Our goal here is a minimum direct gap of 1.338 eV for Ge2SeS (Pmn2_1), within 0.003 eV. We vary the biaxial strain in the (010) plane and calculate each setting with SCAN in VASP. We take the crystal structures as relaxed beforehand with rev-vdW-DF2, and compute everything here on top of them. The settings we can actually compute are -1.6, -0.8, 0, +0.8 and +1.6 %, and that is the full list.

At −0.8 %, our first calculation gives 1.116 eV. That lands below the target. To see which way to go, we run a second time at 0 % and get 1.232 eV. The linear estimate from the last two runs puts the target at about +0.73 %. So we go to +0.8 %, the nearest setting we have, which gives 1.332 eV. The last step helps but doesn't reach the target, so we continue to +1.6 %. That gives 1.347 eV. The results for the neighbouring settings +0.8 % and +1.6 % straddle 1.338 eV, but neither comes within the tolerance. +0.8 % is the closer of the two and gives 1.332 eV. Joining the two results with a straight line, we reach 1.338 eV at about +1.12 %.